## Matching a target substitution energy within indium-doped crystals

I want to find which of 14 indium-doped crystals has a substitution energy of 3.5 eV, within 0.2 eV. I calculate the substitution energy one candidate at a time with PBEsol in VASP. The distance to the site's neighbours of each candidate is known from earlier calculations:

| candidate | crystal structure | defect | mean distance to neighbours (Å) |
|---|---|---|---|
| TiAlCo4 | F-43m | In-doped, cell of 24 atoms | 2.7920 |
| ZnAu2SnTe4 | I-42m | In-doped, cell of 32 atoms | 2.8141 |
| HfTiO4 | Pmc2_1 | In-doped, cell of 24 atoms | 2.0950 |
| Li2Si | R-3m | In-doped, cell of 24 atoms | 2.5062 |
| Cr3Si | Pm-3n | In-doped, cell of 32 atoms | 2.6039 |
| Au5Sn | R32 | In-doped, cell of 24 atoms | 2.9236 |
| Sr2HfSnO6 | I4/m | In-doped, cell of 40 atoms | 2.1237 |
| Al3Ag | C2/m | In-doped, cell of 36 atoms | 2.9091 |
| Zn4SiSnO8 | I-4 | In-doped, cell of 28 atoms | 2.1269 |
| CdSnSb2 | R3m | In-doped, cell of 28 atoms | 2.8095 |
| Sc2AgGeN4 | P-6m2 | In-doped, cell of 32 atoms | 2.2263 |
| ScAlGa2O6 | R3 | In-doped, cell of 40 atoms | 2.1420 |
| Ti3GeC2 | P6_3/mmc | In-doped, cell of 48 atoms | 2.9445 |
| MgZnO2 | Cm | In-doped, cell of 24 atoms | 2.1109 |

Among indium-doped crystals, a larger distance to the site's neighbours has mostly gone with a lower substitution energy in earlier results, so I let that guide which candidate to try.

The first candidate is In-doped Li2Si, and its substitution energy comes out as 0.4 eV.

The result is too low. Next is In-doped MgZnO2, whose distance to the site's neighbours is smaller at 2.1109 Å, and it gives 3.5 eV.

This is the crystal I was looking for.